The search runs over 11 crystals of space group P6/mmm that contain oxygen. The target volume per atom is 12.401 Å³, within 0.400 Å³. One candidate at a time gets a PBE calculation in the unnamed code.

The mean atomic mass is available for all candidates. Here are the values:

```
candidate	mean atomic mass (u)
HfO2	70.16
TaO5	43.49
Cu4O	54.04
Sr3Ti2O3	50.82
TeO4	38.32
YNb2O5	44.34
LaO4	40.58
BaHf3O2	117.47
BaTa3O2	118.70
ScSi2O3	24.85
ZrPb2O3	92.27
```

We can lean on earlier results for crystals of space group P6/mmm that contain oxygen. In those, the volume per atom is mostly larger where the mean atomic mass is higher. So we pick candidates with that in mind. Take YNb2O5 first. It gives 18.687 Å³. The value is above the target. Next comes a crystal with a lower mean atomic mass: ScSi2O3, at 24.85 u. Its result is 11.797 Å³. The value is below the target. Next comes a crystal with a higher mean atomic mass: TeO4, at 38.32 u. Its result is 12.578 Å³. That result falls inside the tolerance. The search ends here with this crystal, after three runs.